My aim was to find the pressure for which the band gap of Zn4SiGeSn2O12 (R3) comes to 1.69 eV with an accuracy of 0.02 eV. I did this with PBE in the unnamed code. The settings available to me were 0, 2.5, 5 and 10 GPa, and no others.

I began with a run at 0 GPa, which gave 1.48 eV.

The starting setting was already at the limit of the range, and the value was too low, so only one direction was left to search. The run with 2.5 GPa gave 1.59 eV.

A straight line through the last two runs reaches the target at about 4.8 GPa. The nearest setting I could use was 5 GPa, and it gave 1.70 eV.

Because this result is within the tolerance of the target, I did not need any further runs.